Among 10 crystals that contain germanium, we want one whose longitudinal speed of sound is 6.0 km/s, within 0.1 km/s. The longitudinal speed of sound is calculated for each candidate in turn, with PET-OMat-S in UPET.

Each candidate's mean atomic mass is known beforehand and is listed here.

```
candidate       structure  mean atomic mass (u)
Ni2SiGe            Pmc2_1                 54.53
Zn2GeSnAs4           Ama2                 77.72
HfTi7Si7Ge             Pm                 48.92
Ge2PbTe2Se             Cm                114.44
Zr4Ir7Ge6           Im-3m                126.25
Ni7Si2Ge2            P3m1                 55.66
V12Si2GeSn           Fm-3                 53.68
Ta3NbGe4Bi2Sb2       I4mm                132.31
Pd5PtSi2Ge           Amm2                 95.11
Pd3PtSi3Ge             Cc                 83.90
```

For crystals that contain germanium, earlier results point to a trend: as the mean atomic mass goes up, the longitudinal speed of sound mostly goes down. So a higher mean atomic mass suggests a lower longitudinal speed of sound, and we pick accordingly.

We start with Pd3PtSi3Ge. Its longitudinal speed of sound is 4.9 km/s. Below target, so on to V12Si2GeSn, where the mean atomic mass is lower (53.68 u). It gives 6.0 km/s. So this is the one, and the search ends here.